Setting the transverse strain of SrCaTeS (R3m) through the choice of strain along [0001] under uniaxial stress

We seek the strain along [0001] under uniaxial stress at which the transverse strain of SrCaTeS (R3m) reaches -0.53 % within 0.06 %, using calculations with PBE in GPAW. The accessible settings are limited to -2, -1, +1 and +2 %.

The calculation at -1 % comes first and gives 0.29 %. As a crystal that is stretched in one direction usually shrinks across it and the result so far is too high, the search moves to +2 %, giving -0.55 %. This is within tolerance of the target, and the search ends.